This search covers 13 crystals of four elements. The target is a band gap of 1.00 eV, with a tolerance of 0.08 eV, and I calculate the candidates singly with r2SCAN in GPAW. The table below gives the formation energy of each candidate, as known from earlier calculations.

```
candidate,structure,formation energy (eV/atom)
BaZrAl2O6,R32,-3.1175
YSc2In2N5,Amm2,-1.1774
LiAgPdH2,Cmcm,-0.1904
Pt2Sb2PCl,P2_1,-0.4426
NbWCN,Pm,-0.4117
Sc3AlIn2N6,Cm,-1.2147
VW2MoSi8,P2/m,-0.3659
Al3InAsP3,Pmm2,-0.6221
Cs3KNa4Se4,P-43m,-1.1090
Sn2BiSb3Te8,Pm,-0.0553
Ti4Mo2CN,P-3m1,-0.6715
MgZnHgTe3,Imm2,-0.5990
Zn3TeSeS,Imm2,-0.7698
```

I used a trend from earlier results for crystals of four elements. Those with a higher formation energy mostly have a smaller band gap.

The first candidate is BaZrAl2O6, with a band gap of 3.53 eV.

The value is above the target. I therefore chose YSc2In2N5, with its higher formation energy of -1.1774 eV/atom, and got 1.01 eV.

With this result, I have found the crystal I was looking for, after two runs.